Using PBEsol in VASP, I calculated the effective electron mass for one candidate at a time, to find which of 9 crystals that contain antimony reaches 0.31 mₑ within 0.04 mₑ. As a starting point, here are the band gaps of the candidates from earlier calculations.

| candidate | structure | band gap (eV) |
|---|---|---|
| SrBiSbO6 | P312 | 1.734 |
| Cu4BiSb3S8 | Pm | 0.542 |
| K3SbO3 | I-43m | 3.025 |
| GaB3SbN3 | R3m | 2.853 |
| AlIn4SbAsP3 | P1 | 0.550 |
| Sr6Li2SbAsO12 | R-3 | 3.091 |
| BiSbTe2Se2 | C2/m | 0.302 |
| Li5SbO | F-43m | 0.830 |
| KZnSb | P-6m2 | 0.480 |

For crystals that contain antimony, earlier results indicate that the effective electron mass is mostly larger where the band gap is larger. The choice of candidates followed this.

I began with KZnSb, whose effective electron mass came out as 0.05 mₑ. That is too low, so I took a crystal with a larger band gap next: Li5SbO, with a band gap of 0.830 eV. It gave 0.13 mₑ. On a straight line through the two latest results, the target corresponds to a band gap of about 1.617 eV. Among the remaining crystals, SrBiSbO6 is closest at 1.734 eV. It gave 0.43 mₑ. I regret that the search ended without finding a crystal that meets the requirement. By the rule that guided it and by the results obtained, the band gap of the wanted crystal should fall between 0.830 eV and 1.734 eV. No untried candidate lies in that interval. Of all the crystals computed, SrBiSbO6 came closest, with 0.43 mₑ.